Finding a suitable minimum direct gap among crystals that contain sodium

This example searches 9 crystals that contain sodium for a minimum direct gap of 1.218 eV, within 0.100 eV. Using GPAW with revPBE, we calculate the candidates one by one. We begin with what is already known. Earlier calculations provide the mean nearest-neighbour distance for every candidate, and these values are collected here.

```
candidate             mean nearest-neighbour distance (Å)
NaNbS2 (P6_3/mmc)                                  2.6045
NaMgAs (P4/nmm)                                    2.8302
NaSnN (P6_3mc)                                     2.3365
Ba2NaLiPd2H6 (P-3m1)                               2.0669
K2NaYF6 (Fm-3m)                                    2.4021
NaBeAs (P6_3/mmc)                                  2.5541
NaCoO2 (R-3m)                                      2.0705
NaNbO3 (Amm2)                                      2.0072
NaGaF4 (I-4m2)                                     1.9793
```

In earlier results for crystals that contain sodium, the mean nearest-neighbour distance and the minimum direct gap have mostly moved in opposite directions, so that a larger mean nearest-neighbour distance usually means a smaller minimum direct gap. We follow this pattern when choosing the next candidate.

Our first choice is NaGaF4, and its minimum direct gap turns out to be 4.425 eV.

This is too high, so a crystal with a larger mean nearest-neighbour distance comes next: NaBeAs, with 2.5541 Å. It gives 1.315 eV.

NaBeAs meets the target with 1.315 eV. The search took two runs.